Here is how I searched the 16 crystals of space group Pm-3m for one with a shear modulus of 24.99 GPa, to within 6.00 GPa. Each shear modulus was calculated separately with MACE-MPA-0 in MACE.

Each candidate's mean nearest-neighbour distance was already available from earlier calculations, and the table below lists them.

| candidate | mean nearest-neighbour distance (Å) |
|---|---|
| Sc4O | 2.472 |
| CaLi2Si | 2.731 |
| Ti3AuC | 2.249 |
| Sc4CN3 | 2.289 |
| ScSn3As4 | 2.858 |
| Hf4CN3 | 2.273 |
| Ti3AlC | 2.249 |
| NdB6 | 1.860 |
| Sb | 3.106 |
| La4AsN3 | 2.782 |
| TaO | 2.125 |
| Sc3TlB | 2.527 |
| Ca3BiN | 2.664 |
| Sc3AlN4 | 2.216 |
| Li8SeS3 | 2.507 |
| Hf3WC4 | 2.283 |

The choice was guided by earlier results for crystals of space group Pm-3m, where those with a larger mean nearest-neighbour distance mostly have a lower shear modulus.

The first candidate was Hf3WC4, with a shear modulus of 214.86 GPa. This was too high, which called for a larger mean nearest-neighbour distance. I chose Sb at 3.106 Å, and the result was 24.23 GPa. That makes this crystal the one being looked for, and the search stops here.